The aim is to find, among 8 crystals that contain indium, one with an effective electron mass of 0.12 mₑ to within 0.01 mₑ. Each candidate is calculated in turn with PBE+D4 in CP2K. Structures used here come from earlier relaxations with PBE. Earlier calculations already provide the band gap for every candidate, listed here.

| candidate | band gap (eV) |
|---|---|
| Ga2InAsP2 (Imm2) | 0.435 |
| Al2Ga5InP8 (Cm) | 1.168 |
| Al2GaInO6 (Cm) | 2.489 |
| InCu7O4 (C2/m) | 0.466 |
| AlInHgTe2Se2 (C2) | 0.809 |
| AlGa2InO6 (R3) | 2.332 |
| Al5Ga4In3As12 (P1) | 0.537 |
| AlGa2InO6 (Cm) | 1.635 |

Earlier results for crystals that contain indium show that those with a larger band gap mostly have a larger effective electron mass. This guides the choice of candidates. First, Al2GaInO6: the result is 0.29 mₑ. To bring the value down, the next candidate has a smaller band gap. This is AlInHgTe2Se2 at 0.809 eV, giving 0.12 mₑ. That meets the target of 0.12 mₑ within the tolerance. The search ends here, after two runs.